## Tuning the mean nearest-neighbour distance of GaN (wurtzite) by biaxial strain in the (0001) plane

We seek the biaxial strain in the (0001) plane that brings the mean nearest-neighbour distance of GaN (wurtzite) to 1.922 Å. The tolerance is 0.002 Å. Calculations use PET-MAD-S 1.6 in UPET. Calculations are available only at -2, -1, 0, +1 and +2 %.

The first run, at 0 %, gives 1.945 Å. The value so far is too high. Since stretching a crystal usually moves its atoms apart, the next run uses -1 %. It gives 1.934 Å. A straight line through the last two points meets the target near -2.1 %. We take -2 %, the nearest setting, which gives 1.922 Å. This meets the target of 1.922 Å: at -2 %, the value is 1.922 Å. The search took three runs.